The target is a minimum direct gap of 4.32 eV for MgZnAl4O8 (F-43m), with a tolerance of 0.02 eV. The biaxial strain in the (001) plane is varied, and each setting is calculated with PBEsol in GPAW 26.7.0. Only the values 0, +1.2, +2.4 and +3.6 % can be sampled in the calculations.

We start at +2.4 %. The result is 4.14 eV. The value is too low. With one run, the direction is not yet known. A second run at 0 % gives 4.37 eV. The target lies between the results at 0 % and +2.4 %. The next run is at +1.2 %, between the two. It gives 4.25 eV. The search stops here with no result within the tolerance. The neighbouring settings 0 % and +1.2 % bracket the target of 4.32 eV. The closer one is 0 %, at 4.37 eV. A linear estimate between them puts the target at about +0.5 %.